Finding the biaxial strain in the (0001) plane that gives GaN (wurtzite) the wanted in-plane stress

Using PET-OMat-S+D3(BJ) in UPET, I search for the biaxial strain in the (0001) plane at which the in-plane stress of GaN (wurtzite) equals −6.9 GPa, within 0.7 GPa. I can only run the calculation at the following settings: -1.6, -0.8, +0.8 and +1.6 %.

I begin at −0.8 %, which gives −3.4 GPa. My result is too high at this point. Since more stretching needs more tensile stress, the next setting should be −1.6 %. It gives −7.0 GPa. That meets the tolerance, and the search is complete. Interpolating between the runs, I would reach exactly −6.9 GPa at about −1.578 %.